**Finding a crystal with a set maximum zone-centre phonon frequency without LO shift among crystals of three elements**

Which of these 10 crystals of three elements has a maximum zone-centre phonon frequency without LO shift of 600 cm⁻¹, to within 20 cm⁻¹? We work through them one at a time with r2SCAN+D3(BJ)-ATM in the unnamed plane-wave code. For each candidate, the volume per atom is known from earlier calculations and is given in the following table.

| candidate | structure | volume per atom (Å³) |
|---|---|---|
| GaCuO2 | R-3m | 10.8 |
| GaAl3As4 | Amm2 | 22.6 |
| KNbO3 | P4mm | 12.9 |
| TaBiBr8 | P2/m | 32.5 |
| La4S3N2 | Pnnm | 23.4 |
| TiSiC2 | R3m | 11.6 |
| KNbO3 | R3m | 12.9 |
| Au2BrCl | I4_1md | 26.5 |
| LaGaAu | P6_3/mmc | 23.5 |
| Al2AsP | Pmn2_1 | 21.5 |

A useful guide for crystals of three elements: in earlier results, a larger volume per atom mostly came with a lower maximum zone-centre phonon frequency without LO shift. We choose candidates with this in mind.

The first candidate is TiSiC2. Its maximum zone-centre phonon frequency without LO shift comes out as 775 cm⁻¹. The result is above the target. We move to a larger volume per atom and pick Al2AsP (21.5 Å³), which gives 438 cm⁻¹. Below target, so we go to KNbO3 (P4mm), whose volume per atom is smaller at 12.9 Å³. Result: 610 cm⁻¹. That is within the tolerance, so this is the crystal we were looking for.